This entry looks for a minimum optical phonon frequency of 99.55 cm⁻¹, to within 3.00 cm⁻¹, among 12 crystals of space group P3m1, calculating one candidate at a time with PBEsol in VASP 6.6.1.

Previous calculations give these volumes per atom for the candidates.

```
candidate   volume per atom (Å³)
Mg3BiSb                   26.640
BSbP2                     17.256
AlGaIn4P6                 23.622
Al2CuPt                   14.465
CoRh                      12.218
ZnCdNiSn                  18.573
TiMoC                     12.307
Be3Cd3Se5S                21.712
MgZnCd4S6                 23.476
AuSnBi                    25.959
HgPdS2                    19.866
LaZnAgAs2                 21.999
```

Previous data on crystals of space group P3m1 link a larger volume per atom to a lower minimum optical phonon frequency in most cases, and that steers which candidate comes next. First candidate: TiMoC, with a minimum optical phonon frequency of 178.78 cm⁻¹. With the value too high, LaZnAgAs2 comes next for its larger volume per atom of 21.999 Å³, and it gives 56.23 cm⁻¹. The linear estimate from the last two results is a volume per atom of about 18.573 Å³. Of the crystals left, ZnCdNiSn, at 18.573 Å³, is nearest, and it gives 98.59 cm⁻¹. This is the crystal we were looking for, so the search stops here.